In this exercise we look among 9 crystals that contain gallium for one with a band gap of 2.78 eV, within 0.09 eV. The band gap is calculated for one candidate at a time with r2SCAN in the unnamed code.

The following table shows the mean nearest-neighbour distance for each candidate, as obtained in earlier calculations.

| candidate | mean nearest-neighbour distance (Å) |
|---|---|
| Ga3AlN4 (P-43m) | 1.91 |
| Ga5Sb3P2 (R3m) | 2.48 |
| GaInB2N4 (P3m1) | 1.68 |
| Ga2InAsP2 (Cc) | 2.41 |
| GaBP2 (R3m) | 2.08 |
| AlGaSb4N6 (Cm) | 1.97 |
| Ga2In2As3N (R3m) | 2.36 |
| GaN (wurtzite) | 1.95 |
| GaP (rock salt) | 2.56 |

Earlier results for crystals that contain gallium show that those with a larger mean nearest-neighbour distance mostly have a smaller band gap, and we use this to guide the choice of candidates.

The first candidate is Ga2InAsP2, and the calculation gives 1.34 eV.

The result lies below the target. Following the rule of thumb, we pick a crystal whose mean nearest-neighbour distance is smaller, namely AlGaSb4N6 (1.97 Å), and obtain 1.34 eV.

Since we are below the target, the next candidate should have a smaller mean nearest-neighbour distance. We choose Ga3AlN4, whose mean nearest-neighbour distance is 1.91 Å, and get 2.82 eV.

The search among the crystals is complete, since this one meets the target of 2.78 eV.